Using PBE in VASP, we calculate the basal-plane Drude plasma energy of 11 crystals of space group P4/mmm that contain carbon one by one until a value of 4.6 eV, within 0.1 eV, is found.

Earlier calculations provide the Fermi velocity of every candidate. These values are collected in the following table.

| candidate | mean Fermi velocity (×10⁵ m/s) |
|---|---|
| ZrVC2 | 3.9 |
| Hf2CN | 9.0 |
| Ti2CN | 5.9 |
| TaNbC2 | 8.5 |
| ZrHfCN | 8.4 |
| TiVC2 | 4.3 |
| TiTaCN | 7.7 |
| TiTaC2 | 6.8 |
| HfNbC2 | 7.0 |
| TiCrCN | 3.0 |
| ZrTaC2 | 7.4 |

Earlier results for crystals of space group P4/mmm that contain carbon show that those with a higher Fermi velocity mostly have a higher basal-plane Drude plasma energy. We use this to guide the choice among the candidates.

The first candidate is ZrHfCN. Its basal-plane Drude plasma energy is 6.0 eV.

Too high. Following the rule of thumb, we move to a lower Fermi velocity and calculate Ti2CN (5.9 ×10⁵ m/s), which gives 5.6 eV.

The result lies above the target, and we therefore turn to a crystal with a lower Fermi velocity: ZrVC2, whose Fermi velocity is 3.9 ×10⁵ m/s. It gives 4.0 eV.

A straight line through the last two results puts the target at a Fermi velocity of about 4.6 ×10⁵ m/s. Of the candidates left, TiVC2 comes nearest, at 4.3 ×10⁵ m/s, and it gives 4.6 eV.

This value lies within the tolerance of the target, so this crystal is the one we were looking for.